The aim is to find the pressure at which Zn3Cd2SeS4 (R3m) has a volume per atom of 21.99 Å³, to within 0.02 Å³. The runs use r2SCAN in VASP 6.6.1. The settings available for the runs are 0, 0.5, 1 and 1.5 GPa, and no others.

At 0 GPa, the first result is 22.47 Å³. So far the result is too high. We know that pressure lowers the volume per atom, so the next run uses 0.5 GPa. It gives 22.30 Å³.

Following a straight line through the two latest results, the target should lie near 1.41 GPa. The run at 1.5 GPa, the nearest setting, gives 21.99 Å³. The value lies within the tolerance of the target, so no further runs are needed.